## Setting the volume per atom of ZrGeO4 (I4_1/a) by variation of biaxial strain in the (100) plane

The aim is to find the biaxial strain in the (100) plane that brings the volume per atom of ZrGeO4 (I4_1/a) to 10.44 Å³, within a tolerance of 0.02 Å³. The calculations are carried out with r2SCAN in the unnamed code. Calculations could be carried out only at the following settings: -1.6, -0.8, 0, +0.8 and +1.6 %.

At 0 %, the result was 10.48 Å³. It is known that stretching a crystal usually gives it more volume. As the present value is too high, the search moved to −0.8 %, which gave 10.38 Å³. The target of 10.44 Å³ is bracketed by the results for −0.8 % and 0 %, which are neighbours among the available settings. Both miss the tolerance, so no setting is accepted. The result for 0 % is the closest, at 10.48 Å³. By linear interpolation the target would be reached at about −0.32 %.